For Ba3WO6 (R-3), the biaxial strain in the (0001) plane is sought at which the volume per atom equals 17.978 Å³ to within 0.020 Å³. The calculations use PBEsol in VASP. Runs can be carried out at the following settings only: -0.8, 0, +0.8 and +1.6 %.

The search begins at 0 %, with a result of 18.084 Å³. The value obtained is too high. Physically, stretching a crystal usually gives it more volume. The search accordingly proceeds to -0.8 %, with a result of 17.971 Å³.

The target is 17.978 Å³, and this result falls within the tolerance. The search ends after two runs. Interpolating between the runs gives about -0.750 % for a value of exactly 17.978 Å³.